### Biaxial strain in the (100) plane required for a given volume per atom in MnAu (C2/m)

Target: volume per atom of MnAu (C2/m) equal to 15.378 Å³, within 0.020 Å³. The biaxial strain in the (100) plane needed is found from PBEsol calculations in SIESTA 5.4.2. Runs are possible only at the following settings: -1.5, -1, -0.5 and 0 %.

The first run is made at 0 %. Result: 15.577 Å³. Because stretching a crystal usually gives it more volume, and the value obtained so far is too high, the search was moved to -0.5 %. This run gave 15.466 Å³.

A straight line through the last two runs reaches the target at about -0.90 %. The nearest available setting, -1 %, gives 15.369 Å³. This is within the tolerance, and the search ends.